TiPd4Ge (P-6m2): finding the pressure that gives the wanted lattice parameter c

I wanted the pressure at which TiPd4Ge (P-6m2) has a lattice parameter c of 5.42 Å, to within 0.01 Å. To find it, I ran PBEsol in VASP 6.6.1. Runs are possible at 0, 3, 6 and 9 GPa and at no other settings.

I began with 6 GPa and got 5.36 Å. The result so far is too low. Since pressure usually shortens the lattice parameters, I moved to 0 GPa, which gives 5.42 Å. This lies within the tolerance, which ends the search after two runs.